So here's the problem: of 12 crystals that contain beryllium, which one has a density of 2.353 g/cm³, to within 0.080 g/cm³? We'll compute the density one candidate at a time, with SevenNet-0 in SevenNet 0.13.0.

For each candidate the mean atomic mass is already available, as listed below.

| candidate | mean atomic mass (u) |
|---|---|
| Li2Be2GeS (P4mm) | 22.77 |
| BeAl (WC type) | 18.00 |
| Be2SiGeAs2P2 (P1) | 41.32 |
| CaBe2Ge2 (P4/nmm) | 40.67 |
| Y2BeP2S (P-6m2) | 46.81 |
| Ca2BeF6 (Immm) | 22.57 |
| BeSO4 (I-4) | 17.51 |
| ZnBe3SeO3 (Pm) | 27.42 |
| Zn2BeSe2S (P3m1) | 54.96 |
| BeTe (zinc blende) | 68.31 |
| ZnBe3O4 (Amm2) | 19.55 |
| BeSnP2 (I-42d) | 47.42 |

Among crystals that contain beryllium, a higher mean atomic mass has mostly gone with a higher density in earlier results, so we can use the mean atomic mass as a guide.

1. For the first run we take CaBe2Ge2 and get 4.188 g/cm³.
2. We're over the target, so the next candidate should have a lower mean atomic mass. BeSO4 has 17.51 u, and it comes out at 2.375 g/cm³.

That meets the target of 2.353 g/cm³ within the tolerance, so this crystal is the answer. The search took two runs.